At which share of In replaced by Ga does the shear modulus of InP (zinc blende) reach 50 GPa? A deviation of 1 GPa is allowed. The runs use PET-MAD-S 1.6+D3(BJ) in UPET 0.3.1. The settings at which a calculation may be performed are restricted to 0, 25, 50, 75 and 100 %.

The first result is 45 GPa. It comes from the run at 75 %.

The value is too low. With one run, the direction is open. A second run at 50 % yields 40 GPa.

Draw a straight line through the last two results. It meets the target near 100 %. The closest setting is 100 %, which gives 50 GPa.

The target is met within the tolerance. That ends the search after three runs.

Below is a summary of all runs. They follow the order in which they were carried out.

| share replaced (%) | shear modulus (GPa) |
|---|---|
| 75 | 45 |
| 50 | 40 |
| 100 | 50 |